**The pressure at which Al2GaAs2P (P3m1) reaches a given volume per atom**

Question: at which pressure does the volume per atom of Al2GaAs2P (P3m1) reach 20.8 Å³, within 0.1 Å³? Calculations with PET-OMAD-S in UPET answer it. The calculations can be done at 0, 1.5, 3, 4.5 and 6 GPa and at no other setting.

First run: 1.5 GPa, giving 21.5 Å³.

Because pressure lowers the volume per atom and the current value is too high, the next setting to try is 4.5 GPa. This yields 20.8 Å³. The target was 20.8 Å³. This result is within the tolerance, so the search ends.